Goal: find which of 10 crystals that contain iodine has a formation energy of -0.841 eV/atom, within 0.030 eV/atom. The formation energy is calculated for one candidate at a time with SevenNet-l3i5 in SevenNet. Known mean nearest-neighbour distance of the candidates, taken from earlier calculations:

| candidate | mean nearest-neighbour distance (Å) |
|---|---|
| KI (CsCl type) | 3.7588 |
| Cu2ICl (Pmc2_1) | 2.4337 |
| Cu2H3IO3 (R-3m) | 1.3815 |
| Cs2RhI3Cl3 (R3m) | 2.8094 |
| Ti2InS4I (P4/mmm) | 2.4954 |
| CsPbIBr2 (P4/mmm) | 3.2936 |
| Cs2IrI3Cl3 (R3m) | 2.8006 |
| NaIO3 (P2_13) | 1.9587 |
| CsAuI3 (I4/mmm) | 2.9955 |
| RbAgI2 (P-3m1) | 3.3105 |

Among crystals that contain iodine, a larger mean nearest-neighbour distance has mostly gone with a lower formation energy in earlier results, so that guides which candidate to try.

The first candidate is CsPbIBr2. Its formation energy comes out as -1.297 eV/atom. Since the value is too low, Cu2ICl is tried next for its smaller mean nearest-neighbour distance of 2.4337 Å. It gives -0.308 eV/atom. The last two results give a linear estimate of about 2.8971 Å for the mean nearest-neighbour distance. Among the remaining crystals Cs2RhI3Cl3 is closest, at 2.8094 Å. It gives -1.109 eV/atom. Linear estimate from the last two results: a mean nearest-neighbour distance of about 2.6837 Å. Next is Cs2IrI3Cl3 (2.8006 Å), the closest left, with -1.070 eV/atom. That is below the target, so the next candidate should have a smaller mean nearest-neighbour distance: Ti2InS4I, whose mean nearest-neighbour distance is 2.4954 Å. It gives -0.820 eV/atom. Close enough to -0.841 eV/atom, so this crystal is the one looked for.